The question here is the strain along [001] under uniaxial stress at which the transverse strain of NiSe (P4_2/mmc) comes to 0.916 %, within 0.200 %. It is answered by calculations with PET-OMat-S in UPET. Calculations can be done at -3, -1.5, +1.5 and +3 % and at no other setting.

At +1.5 %, the first run gives -0.819 %.

It is known that a crystal that is stretched in one direction usually shrinks across it. With the current value too low, the search continues at -3 %, which yields 1.579 %.

A straight line through the last two runs reaches the target at about -1.8 %. The nearest setting available is -1.5 %, which gives 0.802 %.

The result lies close enough to 0.916 %, so the search stops after three runs.